Which of 11 lead-doped crystals that contain nitrogen has a maximum gap near the Fermi level of 0.38 eV, within 0.04 eV? The maximum gap near the Fermi level is calculated for one candidate at a time with r2SCAN in VASP 6.6.1. Earlier calculations give the change in volume per atom of each candidate, as listed below.

```
candidate	crystal structure	defect	change in volume (%)
AlGa3In4N8	P3m1	Pb-doped, cell of 48 atoms	0.9
AlGa2As2N	I-4m2	Pb-doped, cell of 30 atoms	3.0
GaBN2	P3m1	Pb-doped, cell of 48 atoms	2.7
KNa2BN2	I4/mmm	Pb-doped, cell of 30 atoms	4.4
ScAlInN3	P-3m1	Pb-doped, cell of 48 atoms	1.8
GaIn5N6	P31m	Pb-doped, cell of 36 atoms	1.3
YSc5N6	Pmmm	Pb-doped, cell of 24 atoms	2.3
Sc3AlN4	I4/mmm	Pb-doped, cell of 32 atoms	4.1
Ga3AlN4	P-43m	Pb-doped, cell of 32 atoms	4.2
AlIn3N4	P-43m	Pb-doped, cell of 32 atoms	3.9
YScInN3	P3m1	Pb-doped, cell of 24 atoms	2.3
```

To decide which candidate to try, we use what is known about lead-doped crystals that contain nitrogen. Earlier results show that those with a larger change in volume per atom mostly have a larger maximum gap near the Fermi level.

The first candidate is Pb-doped Sc3AlN4. Its maximum gap near the Fermi level comes out as 0.53 eV. This is too high, so the next candidate should have a smaller change in volume per atom. We take Pb-doped AlIn3N4, whose change in volume per atom is 3.9 %. It gives 0.84 eV. Pb-doped AlIn3N4 gives a result further from the target, although the rule of thumb suggested otherwise. Other factors besides the change in volume per atom play a role. The search continues. To lower the result, we choose a smaller change in volume per atom. The candidate Pb-doped YSc5N6 (2.3 %) gives 0.80 eV. To lower the result, we choose a smaller change in volume per atom. The candidate Pb-doped GaIn5N6 (1.3 %) gives 0.35 eV. The value is within the tolerance. This crystal is therefore the one sought, and the search ends after four runs.